This search determines the biaxial strain in the (001) plane that brings the strain normal to the plane of MgZn2O3 (I-4m2) to 3.64 % (tolerance 0.40 %). Each run is a SevenNet-l3i5 calculation in SevenNet. Runs are available only at -2.4, -1.2, +1.2 and +2.4 %.

We begin at +1.2 % and obtain −1.85 %.

The last result is too low. Given that a crystal that is stretched in a plane usually gets thinner across it, the search continues with −1.2 %. The result there is 1.77 %.

The last two results, joined by a straight line, point to about −2.4 %. We run the nearest available setting, −2.4 %, and obtain 3.48 %.

The value falls inside the tolerance, and the search ends here.